One of 9 films with (11-20) faces that contain chlorine with an electron affinity of 3.6 eV, within a tolerance of 0.1 eV, is sought. The candidates are calculated in turn with PBEsol, using the unnamed plane-wave code.

From earlier calculations, the mean nearest-neighbour distance is known for each of the candidates. The table below gives these values.

<table>
<tr><th>candidate</th><th>crystal structure</th><th>film</th><th>mean nearest-neighbour distance (Å)</th></tr>
<tr><td>NaLiCl2(11-20)</td><td>R-3m</td><td>7.5 Å</td><td>2.4420</td></tr>
<tr><td>Li5NCl2(11-20)</td><td>R-3m</td><td>7.2 Å</td><td>2.0849</td></tr>
<tr><td>Mg2BrCl3(11-20)</td><td>P-6m2</td><td>6.5 Å</td><td>2.4154</td></tr>
<tr><td>KClO3(11-20)</td><td>R3m</td><td>11.4 Å</td><td>1.7549</td></tr>
<tr><td>Cs2TiBr3Cl3(11-20)</td><td>R3m</td><td>14.8 Å</td><td>2.6620</td></tr>
<tr><td>CsNiCl3(11-20)</td><td>P6_3/mmc</td><td>10.6 Å</td><td>2.5572</td></tr>
<tr><td>LiCuBrCl(11-20)</td><td>P3m1</td><td>5.8 Å</td><td>2.3020</td></tr>
<tr><td>Ca2BrCl3(11-20)</td><td>P-6m2</td><td>4.7 Å</td><td>2.6538</td></tr>
<tr><td>Ca2NCl(11-20)</td><td>R-3m</td><td>9.0 Å</td><td>2.4192</td></tr>
</table>

The choice is guided by a trend seen in earlier results for films with (11-20) faces that contain chlorine: among them, a larger mean nearest-neighbour distance mostly goes with a larger electron affinity. The search begins with KClO3(11-20), and its electron affinity is found to be 1.2 eV. This result is too low, so a crystal with a larger mean nearest-neighbour distance is taken next: LiCuBrCl(11-20), with a mean nearest-neighbour distance of 2.3020 Å. It gives 2.8 eV. From a straight line through the two most recent results, a mean nearest-neighbour distance of about 2.5756 Å is expected to meet the target. The next candidate is CsNiCl3(11-20), whose mean nearest-neighbour distance of 2.5572 Å comes closest, and the result is 4.8 eV. A straight line through the last two results places the target at a mean nearest-neighbour distance of about 2.4041 Å. Of the candidates left, Mg2BrCl3(11-20) comes nearest, with 2.4154 Å, and it gives 3.6 eV. The target of 3.6 eV is met within the tolerance, and the search among the crystals ends here.